Calculations at the PBEsol level in VASP were used to locate the biaxial strain in the (100) plane at which InFe2P (P2_1) attains a volume per atom of 13.24 Å³, to within 0.01 Å³. Runs can be carried out only at -2.4, -1.6, -0.8 and 0 %, with no intermediate settings.

At -1.6 %, the initial run returns 13.34 Å³.
With the current value too high, the choice of the next setting follows from the fact that stretching a crystal usually gives it more volume. Accordingly, -2.4 % is calculated next and yields 13.24 Å³.
The value is within the tolerance, which ends the search.